Screening crystals of four elements for a chosen Debye temperature

Calculations with PET-MAD-S 1.6+D3(BJ) in UPET, one candidate at a time, are to find which of 11 crystals of four elements has a Debye temperature of 456.8 K within 10.0 K. Earlier calculations give the volume per atom of each candidate, as listed in the table below.

```
candidate    structure  volume per atom (Å³)
ZrHf3Si4S4        I4mm                 16.43
Al6SbAs4P         C222                 23.16
AlIn3Sb2P2          C2                 28.20
Li2ScBiS4         C2/m                 19.22
ZnInAsSe           R3m                 25.38
Cd10TeSe8S        C222                 28.56
AlInSbAs          P3m1                 28.47
Be2Cd2SeS3        Pmm2                 19.73
YSc5InN7            Cm                 11.83
In2Ag2TeSe3         C2                 28.82
MgBeHgS3          P3m1                 20.49
```

Earlier results for crystals of four elements show that those with a larger volume per atom mostly have a lower Debye temperature. The choice of candidate follows this rule.

1. The search starts with In2Ag2TeSe3, which gives 151.7 K.
2. This result is too low, so a crystal with a smaller volume per atom is taken next: Li2ScBiS4, with a volume per atom of 19.22 Å³. It gives 344.0 K.
3. Drawn through the last two results, a straight line meets the target at a volume per atom of about 13.59 Å³. Nearest among those left is YSc5InN7, at 11.83 Å³. It yields 748.5 K.
4. A straight line through the last two results puts the target at a volume per atom of about 17.16 Å³. Of the crystals left, ZrHf3Si4S4 comes nearest, at 16.43 Å³, and gives 459.8 K.

This crystal matches the target, and the search ends here.